Which of the 10 crystals that contain carbon has a transverse speed of sound of 2.9 km/s, to within 0.1 km/s? Calculations with SevenNet-l3i5+D3(BJ) in SevenNet 0.13.0 answer this, taking one candidate at a time. Values of mean atomic mass, already known for all candidates, are as follows.

| candidate | structure | mean atomic mass (u) |
|---|---|---|
| SiC | P6_3mc | 20.05 |
| SiCO4 | C222_1 | 17.35 |
| ZnCdC2O6 | R32 | 29.78 |
| Mg2SiCO6 | R32 | 18.47 |
| GeCO4 | F-43m | 24.77 |
| KCdCClO3 | P-6m2 | 35.28 |
| Ti2Si3C5 | R3m | 24.00 |
| HfSiC2 | R3m | 57.65 |
| Si4SnC5 | R3m | 29.11 |
| Si4GeC5 | R3m | 24.50 |

In earlier results for crystals that contain carbon, the transverse speed of sound mostly falls as the mean atomic mass rises: a higher mean atomic mass goes with a lower transverse speed of sound. The candidates are chosen accordingly.

1. The first run, on SiCO4, yields 4.6 km/s.
2. Too high. Next: ZnCdC2O6, with a higher mean atomic mass (29.78 u). Result: 2.9 km/s.

This crystal is the one sought, and the search ends after two runs.